For PbTiO3 (P4mm), a maximum zone-centre phonon frequency without LO shift of 740.39 cm⁻¹ is targeted, with a tolerance of 0.40 cm⁻¹. The strain along [001] under uniaxial stress is varied, and each setting is calculated with PBE in VASP. Each calculation must use one of the settings -2.25, -1.5, -0.75 and 0 %. Settings outside this list are not available.

The initial setting is -0.75 %. It gives 746.80 cm⁻¹. The value exceeds the target. A second setting, 0 %, is tried to see how the result responds. It gives 749.38 cm⁻¹. A linear estimate puts the target at roughly -2.61 %. The nearest setting, -2.25 %, gives 740.45 cm⁻¹. This result lies within the tolerance, so the search ends here.